Among 12 crystals that contain iron, the aim is to find one whose net spin moment per atom is 0.550 μB, within 0.050 μB. Each candidate is calculated in turn with PBEsol using the unnamed plane-wave code. The table below lists the mean nearest-neighbour distance of every candidate, taken from earlier calculations.

```
candidate           structure  mean nearest-neighbour distance (Å)
ThGd2Fe9                  R3m                                 2.54
MnFeCo2                  Pmmm                                 2.41
KLaTaFeO6                P4mm                                 2.09
In2FeF4                I4/mmm                                 2.24
MnFe2Ni12Pd              R-3m                                 2.47
Fe2CoPd2                 I4mm                                 2.52
FeCoNi6                  R-3m                                 2.39
FePb                    P2_13                                 2.72
YFeAsO                 P4/nmm                                 2.26
Mn2Fe3Pd7                Fmmm                                 2.65
FeRuBi2O6                  R3                                 2.07
BiFeO3       cubic perovskite                                 2.05
```

Earlier results for crystals that contain iron show that those with a larger mean nearest-neighbour distance mostly have a larger net spin moment per atom. This guides the choice of the next candidate. For the first candidate, ThGd2Fe9, the result is 2.486 μB. Too high, so BiFeO3 is tried next, with a smaller mean nearest-neighbour distance of 2.05 Å. Its result is 0.540 μB. With this result the target is met, and the search among the crystals is complete.